### Dependence of the density of Si3Ge2 (Cm) on pressure, with a search for a set value

The aim is to find the pressure that brings the density of Si3Ge2 (Cm) to 3.678 g/cm³ within 0.006 g/cm³, using MACE-MPA-0 calculations performed in MACE 0.3.16. The available runs are restricted to the settings 0, 1, 2 and 3 GPa.

The initial run is made at 0 GPa and gives 3.554 g/cm³. It is known that pressure raises the density. With the present value too low, the appropriate next setting is 1 GPa, and it gives 3.597 g/cm³.

A straight line through the last two runs reaches the target at about 2.9 GPa. The nearest available setting is 3 GPa, which gives 3.677 g/cm³. This meets the target within the tolerance, and the search is concluded.